Here is a search problem. For AlGa3O6 (Cm), at which share of Ga replaced by Lu does the density come to 5.974 g/cm³ within 0.100 g/cm³? The runs use PBE in CP2K. Only the settings 0, 33.3, 66.7 and 100 % are open to us, so we work with these.

Run one is at 0 % and yields 5.169 g/cm³. We began at one end of the range and got a value below the target. The search can only continue in one direction now. Trying 66.7 % gives 7.444 g/cm³. The last two runs define a straight line that meets the target at around 24 %. At 33.3 %, the closest setting, we get 5.931 g/cm³. The result falls within the tolerance, so the search is finished after three runs.

For reference, here are all the runs from this exercise, in the order they were carried out.

| share replaced (%) | density (g/cm³) |
|---|---|
| 0 | 5.169 |
| 66.7 | 7.444 |
| 33.3 | 5.931 |